### Search among crystals of space group P2/m for a given Fermi velocity

To find which of 14 crystals of space group P2/m has a Fermi velocity of 4.6 ×10⁵ m/s within 0.2 ×10⁵ m/s, I calculated the candidates one by one using SIESTA at the PBE level. For each candidate, the volume per atom was already available from earlier calculations. These values are as follows.

| candidate | volume per atom (Å³) |
|---|---|
| Ag3Pt | 17.4 |
| NiPtMo2 | 14.6 |
| FeNiPtIr | 13.6 |
| Fe2NiPt | 12.8 |
| CoRhRu2 | 13.2 |
| NbW2Mo | 16.5 |
| HfCrMo2 | 16.1 |
| ZrCrMo2 | 16.2 |
| NiPtRu2 | 13.7 |
| Cu2AgIr | 14.2 |
| CoCu2Ag | 13.3 |
| Ni3Pt | 12.5 |
| FeNiPdPt | 13.7 |
| NiCu2Ag | 13.2 |

The choice was guided by earlier results for crystals of space group P2/m, in which a larger volume per atom mostly came with a higher Fermi velocity. A first calculation for Cu2AgIr gave 3.8 ×10⁵ m/s. To bring the value up, I chose NiPtMo2, whose volume per atom is larger at 14.6 Å³. Its result was 4.3 ×10⁵ m/s. As the result was below the target, the next candidate needed a larger volume per atom. HfCrMo2, with 16.1 Å³, gave 4.2 ×10⁵ m/s. Against expectation, HfCrMo2 moved the value away from the target, and the volume per atom is therefore not the whole story. As the result was below the target, the next candidate needed a larger volume per atom. NbW2Mo, with 16.5 Å³, gave 7.5 ×10⁵ m/s. From the last two results, a linear estimate pointed to a volume per atom of about 16.1 Å³. Among the remaining candidates, ZrCrMo2 was closest, with 16.2 Å³, and its result was 4.5 ×10⁵ m/s. With this result inside the tolerance, this crystal is the one sought, found after five runs.